In this example, the question is which of 10 crystals that contain magnesium has a band gap of 2.19 eV, within 0.10 eV. We calculate the band gap for one candidate at a time, using LDA in GPAW. As a preparation step, all crystal structures were relaxed with r2SCAN.

To guide the choice, the table below gives the known mean atomic mass for every candidate.

| candidate | mean atomic mass (u) |
|---|---|
| MgCdSeS (Pmm2) | 61.9 |
| Mg2C3 (Pnnm) | 16.9 |
| Mg3HgF8 (P2/m) | 35.5 |
| BaMg2As2 (P-3m1) | 67.2 |
| Mg3In (P6_3/mmc) | 46.9 |
| MgBeC4 (Cmmm) | 13.6 |
| MgZnAg6 (P4/mmm) | 92.1 |
| MgAl2Se4 (I-42m) | 56.3 |
| MgIn2Se4 (I-42m) | 81.4 |
| MgHf2O5 (Cmcm) | 57.7 |

What do earlier results for crystals that contain magnesium tell us? Mostly, a higher mean atomic mass goes together with a smaller band gap, and we will let this guide the choice.

As a first try, MgIn2Se4 gives 0.88 eV. That falls short, so the next candidate is MgAl2Se4, with a lower mean atomic mass of 56.3 u. Its result is 1.89 eV. Using a straight line through the two latest results, the estimate is a mean atomic mass of about 48.8 u. Of the candidates left, Mg3In (46.9 u) is closest, and its result is 0.00 eV. The result for Mg3In moved away from the target, against the rule of thumb. So mean atomic mass is not all that counts, and the search continues. Because the result is too low, we choose MgBeC4, whose mean atomic mass of 13.6 u is lower. Its result is 2.15 eV. At 2.15 eV, MgBeC4 meets the target, and the search is complete after four runs.